# Finding a wanted band gap on the k-point mesh among crystals that contain tin

The aim is to find, among 10 crystals that contain tin, a crystal whose band gap on the k-point mesh is 0.82 eV within 0.07 eV. We use PBE+U in VASP and calculate one candidate at a time. Gaps under 0.1 eV are given as zero.

Earlier calculations give the formation energy for every candidate, as listed here.

| candidate | structure | formation energy (eV/atom) |
|---|---|---|
| Na2MnSnO4 | Pmn2_1 | -1.96 |
| NaEuSn | P6_3mc | -0.34 |
| Cs4MnSn2O7 | P-1 | -1.83 |
| GdCu9Sn4 | I4/mcm | -0.12 |
| LaVSn2O7 | Cmme | -2.53 |
| GdMn4Fe2Sn6 | Cmm2 | -0.11 |
| CsMnSn3O8 | Pc | -2.06 |
| Cr2SnO6 | Aea2 | -1.88 |
| RbFeSn3O8 | Cm | -2.02 |
| Rb2Fe3SnF12 | R-3m | -2.79 |

Earlier work on crystals that contain tin shows that their band gaps on the k-point mesh mostly fall as their formation energies grow, so the formation energy of a candidate is a fair guide to its band gap on the k-point mesh.

First we calculate LaVSn2O7 and obtain 0.98 eV.

The result is above the target. Next is CsMnSn3O8, with a higher formation energy of -2.06 eV/atom, which gives 0.78 eV.

So this is the crystal that matches the target of 0.82 eV, and the search ends.